Candidates for a given effective hole mass among crystals that contain magnesium

It is to be found which of 13 crystals that contain magnesium reaches an effective hole mass of 0.175 mₑ to within 0.030 mₑ. For this, r2SCAN calculations in VASP are run on one candidate at a time.

Below, the candidates are listed together with their band gap, known from earlier calculations.

```
candidate	structure	band gap (eV)
Mg5ZnO6	Cmmm	3.58
Mg3ZnSeS3	Pm	3.25
Mg2Cd3Hg3Te8	P222	0.87
MgAs4	P2_1/c	0.34
Mg6Se5S	Cm	3.39
MgZnSiGeN4	P1	3.48
Mg4Te3Se	P-4m2	2.78
Mg3ZnCd4Te5Se3	Pm	1.43
MgSiP2	I-42d	1.62
MgZn2Te3	Imm2	2.12
Ca2Mg4Bi3P	P3m1	0.96
MgTe2	Pa-3	1.38
MgCd3S4	Amm2	1.98
```

For crystals that contain magnesium, it is known from earlier results that a larger band gap mostly goes with a larger effective hole mass. Candidates are chosen with this in mind.

A first calculation was made for MgCd3S4, giving 0.488 mₑ.

The last result lies above the target, which points to a crystal with a smaller band gap. Mg2Cd3Hg3Te8, at 0.87 eV, produces 0.193 mₑ.

This is the crystal that was looked for, and no further candidates are examined. In total, two runs were required.